For In2Ag (I4/mcm), the question is which pressure gives a c-axis Drude plasma energy of 8.067 eV, to within 0.020 eV. It is answered with PBEsol calculations in VASP. Only the following settings can be calculated: 0, 1, 2 and 4 GPa.

The first run, at 0 GPa, gives 7.767 eV. The first run used a setting at one end of the available range, and its value was too low. Only settings on one side therefore remain, and the next is 2 GPa, which gives 8.062 eV. The result is close enough to the target, and no further runs are needed.